Target: volume per atom of GaAlN2 (P4/mmm) equal to 9.094 Å³ (tolerance 0.005 Å³). Varied: strain along [001] under uniaxial stress. Method: PET-OMat-S, UPET 0.3.1. The data set contains runs at -3, -2, -1 and 0 % and at no other settings.

The first run, at -3 %, gives 9.001 Å³. Value so far: too low. Physically, stretching a crystal usually gives it more volume. The search therefore moves to -1 %, with the result 9.063 Å³.

A straight line through the last two runs reaches the target at about 0.0 %. The nearest available setting is 0 %, which gives 9.097 Å³. This value meets the target within the tolerance, and the search is finished after three runs.